## Adjustment of pressure to reach the required volume per atom of MgCu4Sn (F-43m)

The objective was a volume per atom of 14.240 Å³ (tolerance 0.080 Å³) for MgCu4Sn (F-43m), adjusted through the pressure. Runs were done in UPET with PET-MAD-S 1.6. The available runs covered 0, 4, 8 and 16 GPa, and nothing in between or beyond.

The starting point was 16 GPa. The result was 12.687 Å³. Because pressure lowers the volume per atom, and because the value so far was too low, the search continued with 4 GPa. This run gave 13.726 Å³. A linear estimate from the last two results put the target at about -1.9 GPa. The run was made at 0 GPa, the closest setting, and gave 14.216 Å³. The run at 0 GPa gave 14.216 Å³, which met the target of 14.240 Å³. In total, three runs were needed.